The task is to find, among 13 crystals that contain lithium, one with a maximum zone-centre phonon frequency without LO shift of 359.3 cm⁻¹, to within 6.0 cm⁻¹. Each candidate is calculated separately with optB86b-vdW in VASP. Values of the mean nearest-neighbour distance for all candidates, known from earlier calculations, are given here.

| candidate | structure | mean nearest-neighbour distance (Å) |
|---|---|---|
| LiAg | CsCl type | 2.72 |
| LiAl | Fd-3m | 2.75 |
| LiIn2Pt | Heusler | 2.85 |
| LiMgHgPd | F-43m | 2.80 |
| LiPt | CsCl type | 2.54 |
| Li2Sn | antifluorite | 2.84 |
| LiPb | Fd-3m | 3.20 |
| LiAu | CsCl type | 2.68 |
| Li2ZnIr | F-43m | 2.59 |
| LiGa | Fd-3m | 2.69 |
| LiPd | CsCl type | 2.57 |
| LiZn | CsCl type | 2.66 |
| Li2CdIr | F-43m | 2.72 |

Earlier data on crystals that contain lithium show a tendency that helps here. Those with a larger mean nearest-neighbour distance mostly have a lower maximum zone-centre phonon frequency without LO shift, and the next candidate is chosen accordingly.

1. For Li2ZnIr, the first candidate, the calculated maximum zone-centre phonon frequency without LO shift is 427.0 cm⁻¹.
2. Because this is too high, we try LiAl, which has a larger mean nearest-neighbour distance (2.75 Å), and obtain 363.3 cm⁻¹.

This crystal meets the target of 359.3 cm⁻¹, and the search stops after two runs.